### Finding a chosen effective hole mass among crystals of three elements

Goal: among 12 crystals of three elements, find one with an effective hole mass of 0.65 mₑ (tolerance 0.03 mₑ). Each candidate is calculated separately in VASP 6.6.1 at the rSCAN level. From previous calculations, the minimum direct gap of each candidate is listed below.

| candidate | structure | minimum direct gap (eV) |
|---|---|---|
| Ga4As3P | Cm | 1.2 |
| Sc2TeO2 | I4/mmm | 2.0 |
| Ba4CaO5 | I4/m | 2.5 |
| Si3Ge3N8 | R-3m | 3.3 |
| AlGa2As3 | I-4m2 | 1.3 |
| Ga3As2P | P3m1 | 1.2 |
| Sc2SO2 | I4/mmm | 2.8 |
| Tl3AsS3 | R3m | 1.4 |
| Zr2HfO6 | P-3m1 | 4.2 |
| K2PtCl6 | P4/mnc | 2.0 |
| Si3Ge5Sn2 | I-4m2 | 0.3 |
| Ba4SrO5 | I4/m | 2.5 |

Choice of candidate uses a trend from earlier results: among crystals of three elements, those with a larger minimum direct gap mostly have a larger effective hole mass.

Beginning with Si3Ge5Sn2 gives 0.09 mₑ. The result is below target. Next comes Ga4As3P, whose minimum direct gap is larger at 1.2 eV, and it gives 0.14 mₑ. To bring the value up, Sc2TeO2 is chosen (minimum direct gap 2.0 eV, larger). Result: 0.38 mₑ. The last two results, joined by a straight line, point to a minimum direct gap of about 2.9 eV. Taking Sc2SO2, at 2.8 eV, gives 0.64 mₑ. This crystal fits the target, and the search ends after four runs.